Goal: a Debye temperature of 242 K, within 20 K, among 12 crystals that contain oxygen. Method PET-OMAD-S, program UPET, one crystal per run.

Candidates with their known mean atomic mass:

\begin{tabular}{lr}
\hline
candidate & mean atomic mass (u) \\
\hline
ZrGeO4 (I-4m2) & 38.0 \\
Pb3As2O8 (C2) & 69.2 \\
CaZnW2O8 (P2) & 50.1 \\
MgCO3 (R-3c) & 16.9 \\
MgTiO3 (R-3) & 24.0 \\
HfGeO4 (I4\_1/a) & 52.5 \\
NaLiNb2O6 (R3) & 31.2 \\
Rb2NbBiO6 (Fm-3m) & 56.9 \\
Li2CrO4 (Cmcm) & 18.6 \\
Li2TaAsO6 (R-3) & 36.6 \\
YScTa2O8 (P2) & 52.0 \\
BeSO4 (I-4) & 17.5 \\
\hline
\end{tabular}

Guide for the search: in earlier results for crystals that contain oxygen, Debye temperature mostly falls as mean atomic mass rises, a higher mean atomic mass going with a lower Debye temperature.

HfGeO4 first. Result 512 K. Above target, so higher mean atomic mass next: Pb3As2O8, mean atomic mass 69.2 u, gives 229 K. This crystal fits. No further candidates checked.